### Searching among crystals of three elements for a crystal with a chosen minimum direct gap

Using VASP with HSE06, the workflow calculates the minimum direct gap of 14 crystals of three elements one by one until it finds a value of 1.532 eV, within 0.100 eV. The geometries entering the workflow had already been relaxed using PBE+D3(BJ), not the method of the property calculations.

The table below gives the mean atomic mass of each candidate, which is available before the search begins.

| candidate | mean atomic mass (u) |
|---|---|
| PtSO (R3m) | 81 |
| Mo4Te3Se5 (Pm) | 97 |
| Pt3SnS8 (P-3m1) | 80 |
| BiSb3Te6 (R3m) | 134 |
| B4PN3 (Pmm2) | 15 |
| ZrHfSe4 (P-3m1) | 98 |
| MgH2O2 (P-3m1) | 12 |
| SiGeP2 (P3m1) | 41 |
| PtSnS4 (C2/m) | 74 |
| W2TeSe3 (P3m1) | 122 |
| Mg3H4Se5 (P-3m1) | 39 |
| SnPbO2 (P4mm) | 89 |
| VOF3 (Pnc2) | 25 |
| WMo2S6 (Cm) | 63 |

For crystals of three elements, a higher mean atomic mass has mostly been found together with a smaller minimum direct gap in earlier results. The search uses this to decide which candidate to calculate next.

1. The first calculation, for Mg3H4Se5, yields 3.536 eV.
2. Since the result lies above the target, a crystal with a higher mean atomic mass is taken next: SnPbO2, at 89 u, which gives 2.429 eV.
3. Following a straight line through the previous two results, the target should lie at a mean atomic mass near 130 u. Of the crystals not yet calculated, BiSb3Te6 (134 u) is closest, giving 0.202 eV.
4. From the last two points, a linear estimate suggests a mean atomic mass of roughly 107 u. The candidate nearest to this is ZrHfSe4, with 98 u, and its result is 1.709 eV.
5. With the last result too high, W2TeSe3 is chosen next for its higher mean atomic mass of 122 u. Its calculation gives 1.611 eV.

With this value the crystal meets the requirement, and no further candidates need to be calculated.